This search covers 15 crystals that contain scandium. It looks for a longitudinal speed of sound of 6.1 km/s, within 0.2 km/s. Each run is a PET-OMat-S calculation in UPET for a single candidate. Earlier calculations give the volume per atom for every candidate. The table lists them.

| candidate | structure | volume per atom (Å³) |
|---|---|---|
| ScVC2 | R-3m | 10.55 |
| Sc2Al2InN5 | C2/m | 10.62 |
| YSc3N | Pm-3m | 20.13 |
| MgSc2N | P6_3/mmc | 17.90 |
| LaScO3 | P-6m2 | 18.85 |
| KLi6Sc | R-3m | 27.67 |
| Sc4Te3 | R-3m | 26.12 |
| Y2Sc3N5 | R-3m | 12.80 |
| Sc3Zn | Cu3Au type | 21.44 |
| Sc3AlCu2 | P4/mmm | 17.96 |
| YScAlN3 | P3m1 | 11.53 |
| ScNi3 | Cu3Au type | 12.68 |
| YScGa2N4 | Pm | 13.95 |
| Sc3Al3GaIn4BN12 | P3 | 12.87 |
| Y4MgScIr2 | R-3m | 22.69 |

Guide for the search: earlier results for crystals that contain scandium. In these, the longitudinal speed of sound is mostly lower where the volume per atom is larger.

The first calculation is for Y4MgScIr2. The result is 3.8 km/s. Too low. The next pick is YScGa2N4, whose volume per atom is smaller, at 13.95 Å³. It gives 6.1 km/s. Its value meets the target of 6.1 km/s within the tolerance. The search stops with this crystal.